It is asked at which biaxial strain in the (0001) plane the density of CoTe (NiAs type) reaches 8.904 g/cm³, within 0.020 g/cm³. The question is answered by calculations with PBE in the unnamed plane-wave code. The settings open to calculation are restricted to -1.5, -0.75, 0, +0.75 and +1.5 %.

A first calculation is made at 0 %, giving 8.825 g/cm³.

Because the current result is too low and stretching a crystal usually lowers its density, the search proceeds to −0.75 %. The value found there is 8.904 g/cm³.

With this result the target of 8.904 g/cm³ is reached within the tolerance, and the search is ended.